The task was to find the biaxial strain in the (010) plane that brought the Fermi velocity of IrRu3 (Pmm2) to 6.016 ×10⁵ m/s, within 0.007 ×10⁵ m/s. Each run was a PBEsol calculation done in Quantum ESPRESSO. We could only run calculations at -1.5, -0.75, 0, +0.75 and +1.5 %, so we limited the search to these settings.

The first run, at 0 %, gave 5.948 ×10⁵ m/s. Too low. One run did not tell us the direction, so we made a second one at +0.75 % and got 5.889 ×10⁵ m/s. The last two runs defined a straight line, which met the target at about -0.86 %. We chose -0.75 % as the nearest setting, and it gave 5.994 ×10⁵ m/s. We had moved the right way but not far enough. The next run, further on at -1.5 %, gave 6.031 ×10⁵ m/s. No available setting gave a value within the tolerance. The target of 6.016 ×10⁵ m/s was between the results for -1.5 % and -0.75 %, and since these two were neighbours, there was nothing left to test between them. We recorded -1.5 % as the closest, with 6.031 ×10⁵ m/s, and noted that a straight line between the two results crossed the target at about -1.20 %.